Crystals that contain strontium: screening by effective hole mass

The effective hole mass of 13 crystals that contain strontium is calculated one candidate at a time, with PBEsol in Quantum ESPRESSO, until one comes within 0.040 mₑ of 0.229 mₑ.

The candidates and their minimum direct gaps, taken from earlier calculations, are as follows.

| candidate | structure | minimum direct gap (eV) |
|---|---|---|
| Sr3HfTiO7 | I4mm | 2.12 |
| SrIn2Se4 | Cccm | 1.75 |
| SrMg2N2 | P-3m1 | 1.84 |
| Sr3NCl3 | Pm-3m | 1.11 |
| SrHfTa2O8 | Cm | 3.53 |
| SrWSe4 | I4_1/a | 0.62 |
| SrPbI2F2 | R-3m | 3.00 |
| Sr5Se4O | I4/mmm | 1.77 |
| SrMgTeSe | R3m | 1.81 |
| BaSrTi2O6 | P4mm | 2.25 |
| SrMgTe2 | R-3m | 2.05 |
| Sr6GaAs5 | P6_3/mcm | 0.87 |
| BaSrHgP2 | Cmc2_1 | 0.40 |

Among crystals that contain strontium, earlier calculations indicate that those with a larger minimum direct gap generally also have a larger effective hole mass, and the selection was made on this basis. Starting with SrHfTa2O8, the calculated value is 2.510 mₑ. To lower the result, a candidate with a smaller minimum direct gap is selected: BaSrHgP2 (0.40 eV), giving 0.249 mₑ. Its value lies within the tolerance, and it is thus the crystal sought.